# Finding the number of layers that gives ZnCl2 (R-3m) a target minimum direct gap

The task was to determine at which number of layers ZnCl2 (R-3m) has a minimum direct gap of 4.16 eV to within 0.02 eV. I answered it with rev-vdW-DF2 runs in CP2K. In this setup, runs are possible only at 1, 2, 3 and 4 layers.

The first run, at 2 layers, gave 4.23 eV. The value is above the target. To find the direction, I tried 3 layers, which gave 4.15 eV. The result lies within the tolerance of the target, so no further runs are needed.